## Target volume per atom in crystals of three elements: candidate search

The question is which of 9 crystals of three elements reaches a volume per atom of 14.79 Å³ within 1.00 Å³. Calculations with RPBE+D4 in VASP 6.6.1 address one candidate at a time. The table lists the mean atomic mass of each candidate, known beforehand.

```
candidate                   mean atomic mass (u)
Ge2Sb2Te5 (P-3m1)                            114
CsSnI3 (cubic perovskite)                    126
LiAlH4 (P4/mmm)                                6
SrAuSi3 (I4mm)                                74
BaTiO3 (P4mm)                                 47
BaZrO3 (cubic perovskite)                     55
ZrBrN (Pmmn)                                  62
CsPbCl3 (cubic perovskite)                    89
KFeF3 (cubic perovskite)                      30
```

The choice relies on earlier results for crystals of three elements: where the mean atomic mass is higher, the volume per atom is mostly larger. First candidate: SrAuSi3. Its volume per atom is 18.91 Å³. Above target. ZrBrN, whose mean atomic mass is lower at 62 u, gives 21.56 Å³. The result for ZrBrN moved away from the target, against the rule of thumb. Mean atomic mass is not all that counts. The search continues. A candidate with a lower mean atomic mass should bring the value down. The next one is BaTiO3, whose mean atomic mass is 47 u, and it gives 13.36 Å³. A straight line through the last two results puts the target at a mean atomic mass of about 50 u. Nearest among those left: BaZrO3 (55 u), giving 15.11 Å³. This crystal satisfies the search for 14.79 Å³. Total: four runs.